Screening crystals that contain oxygen for a target density

I want to find, among 10 crystals that contain oxygen, one with a density of 4.4 g/cm³, within 0.2 g/cm³. I compute the candidates one after another with LDA in VASP 6.6.1. For every candidate I already have the mean atomic mass:

| candidate | structure | mean atomic mass (u) |
|---|---|---|
| MgSiO3 | R-3 | 20 |
| HfTiPb2O6 | Pmm2 | 74 |
| Zn5CdS3O3 | P3m1 | 49 |
| FePdSeO | Pm | 64 |
| Ga2CO | P-6m2 | 42 |
| Ir3RuO8 | C2/m | 67 |
| SrPbO2 | P4mm | 82 |
| NaNbBi2O6 | P4mm | 63 |
| NaSrSn2O6 | Cmmm | 44 |
| ZnO | rock salt | 41 |

Among crystals that contain oxygen, a higher mean atomic mass has mostly gone with a higher density in earlier results. I let this guide my choice.

The first candidate is NaNbBi2O6, which gives 7.2 g/cm³. Since the result exceeds the target, I choose ZnO, with a lower mean atomic mass of 41 u. It yields 7.2 g/cm³. Too high. The next candidate has a lower mean atomic mass: MgSiO3 (20 u). The result is 3.9 g/cm³. Search closed without a match. From the results so far and the rule that guided the search, the wanted crystal should have a mean atomic mass between 20 u and 41 u, but none of the untried candidates falls in that range. The closest result was that of MgSiO3, at 3.9 g/cm³.